Runs with PET-OMAD-S+D3(BJ) in UPET are used to determine the strain along [100] under uniaxial stress at which Mg7ZnO8 (Cmmm) has a volume per atom of 9.06 Å³, within 0.01 Å³. The settings open to calculation are limited to -2.25, -1.5, -0.75 and 0 %.

The first run, at 0 %, gives 9.19 Å³. At this stage the result is too high. It is known that stretching a crystal usually gives it more volume, so the search moved to -1.5 %, which gave 9.10 Å³.

A linear estimate from the last two runs puts the target at roughly -2.17 %. The closest setting available is -2.25 %, and it gives 9.06 Å³. The target is met at -2.25 %, where the value is 9.06 Å³. The search took three runs.

All runs described above are listed below in the order in which they were carried out.

| strain (%) | volume per atom (Å³) |
|---|---|
| 0 | 9.19 |
| -1.5 | 9.10 |
| -2.25 | 9.06 |